### InAs (rock salt): reaching a target mean nearest-neighbour distance by varying the biaxial strain in the (111) plane

We vary the biaxial strain in the (111) plane for InAs (rock salt). The goal is a mean nearest-neighbour distance of 2.815 Å, within 0.001 Å. The calculations use LDA in CP2K. The runs are limited to -0.8, 0, +0.8 and +1.6 %.

A first run at 0 % gives 2.808 Å. The result so far is too low. We know that stretching a crystal usually moves its atoms apart. So the next run uses +0.8 %. It gives 2.815 Å. This result matches 2.815 Å within the tolerance. So the search is complete.